**Crystals that contain germanium screened by formation energy**

Which of 10 crystals that contain germanium has a formation energy of −0.59 eV/atom, within 0.10 eV/atom? We calculate the formation energy with PBEsol in VASP 6.6.1, one candidate at a time. The mean atomic mass of each candidate is already known and is listed below.

```
candidate	structure	mean atomic mass (u)
Si2Ge3Pb2C	Pmm2	87.6
MgFeGe	P-62m	50.9
Si5Ge6C	P3m1	49.0
Zr3GeO8	Cm	39.5
ZrGeO4	P2_1/c	38.0
ZrTiGe2O6	P4/mmm	38.0
TiVSi3Ge	C222	42.6
Ge5Te2Se2S	Cm	80.8
CoPd3Si2Ge2	P4mm	72.5
Mn2CoPdGe2	P-6m2	70.1
```

Earlier results for crystals that contain germanium show that those with a higher mean atomic mass mostly have a higher formation energy, and we use this to guide the choice.

First, ZrGeO4 is calculated, with a result of −2.55 eV/atom. Since the result is below the target, the next candidate should have a higher mean atomic mass. We choose Mn2CoPdGe2 (70.1 u), which gives −0.19 eV/atom. The value is too high. MgFeGe, whose mean atomic mass is lower at 50.9 u, comes next and gives −0.11 eV/atom. With MgFeGe, the result moved the wrong way. The rule of thumb is only a rough guide, and the mean atomic mass is not all that matters. We carry on. Because the last result is too high, the next choice is TiVSi3Ge, a crystal with a lower mean atomic mass (42.6 u). It gives −0.54 eV/atom. This matches the target of −0.59 eV/atom within the tolerance, so this crystal is the one we were looking for, found after four runs.